# Search over pressure for a wanted mean nearest-neighbour distance of ZrC (rock salt)

The aim was to find the pressure at which the mean nearest-neighbour distance of ZrC (rock salt) reached 2.307 Å, within 0.003 Å. Calculations with PET-OMAD-S in UPET 0.3.1 were used to answer this. The set of settings at which runs could be made was restricted to 0, 4, 8, 12 and 16 GPa.

At 12 GPa, the first run gave 2.294 Å.

At this point the result was too low. It is known that pressure usually brings the atoms closer together. The search therefore moved to 8 GPa, which gave 2.307 Å.

This was within the tolerance of the target, and the search ended after two runs.